# Adjustment of the mean nearest-neighbour distance of In2TeSe (Cm) by variation of strain along [100] under uniaxial stress

Calculations with PBE+D3(BJ) in VASP were used to establish at which strain along [100] under uniaxial stress the mean nearest-neighbour distance of In2TeSe (Cm) comes to 2.7219 Å, with a tolerance of 0.0005 Å. Of all conceivable settings, runs are possible only at -2.4, -1.6, -0.8 and 0 %.

The search was started at 0 %, where a value of 2.7289 Å was obtained. As the result is too high and stretching a crystal usually moves its atoms apart, the search was moved accordingly. With -0.8 %, 2.7255 Å was obtained. Joining the last two results by a straight line puts the target at roughly -1.65 %. At -1.6 %, the nearest available setting, the result was 2.7221 Å. With this result inside the tolerance, the search was concluded after three runs.